Take Cd6Te2SeS3 (P3m1). Which biaxial strain in the (0001) plane gives it a mean nearest-neighbour distance of 2.613 Å, to within 0.002 Å? We'll find out by running PET-MAD-S 1.6 in UPET. Runs are possible at 0, +1.5, +3 and +4.5 %. That's the full list.

Let's begin at 0 %. We get 2.609 Å. Right now we are too low. Here is the physics: stretching a crystal usually moves its atoms apart. That points to +3 %. The result is 2.629 Å. We know it's between 0 % and +3 %. Try +1.5 %. That gives 2.619 Å. We cannot meet the target of 2.613 Å with any setting. The two neighbours 0 % and +1.5 % bracket it. Each one misses. The closer one is 0 %, at 2.609 Å. Straight-line interpolation gives about +0.6 %.